At which strain along [001] under uniaxial stress does the density of states near the Fermi level of IrRuSi2 (P4/mmm) come to 0.68 states/eV per atom, to within 0.01 states/eV per atom? This is answered here by PBE calculations using VASP. Runs are limited to the following settings: -1.5, 0, +1.5 and +3 %.

At +3 %, a value of 0.85 states/eV per atom is obtained. The first run was made at an extreme of the available settings, and the value obtained was too high. Only the settings on one side therefore remain, and 0 % is taken next. It gives 0.68 states/eV per atom. Agreement with the target within the tolerance is reached, and the search is closed, two runs having been made.